Calculations with PBE in VASP are used to identify which of 10 crystals of space group R32 that contain tellurium has a volume per atom of 41.73 Å³, within 0.30 Å³. The candidates are treated one at a time.

The table below lists the candidates together with their mean atomic masses, which are already known.

| candidate | mean atomic mass (u) |
|---|---|
| SnTe5 | 126 |
| PtTeSe3 | 112 |
| HfTeSe5 | 100 |
| InWTe3 | 136 |
| Mg5Te | 42 |
| CdSn2Te3 | 122 |
| Cd3Te2 | 118 |
| Cd2Te | 117 |
| Bi4Te | 193 |
| ZrNbTe3 | 113 |

Earlier results for crystals of space group R32 that contain tellurium show that those with a higher mean atomic mass mostly have a larger volume per atom. This guides the choice of candidates.

The search begins with CdSn2Te3, which gives 31.74 Å³. Since the value is too low, a candidate with a higher mean atomic mass follows, namely Bi4Te with 193 u. The calculation gives 41.63 Å³. The search is complete, since this crystal meets the target, 41.73 Å³.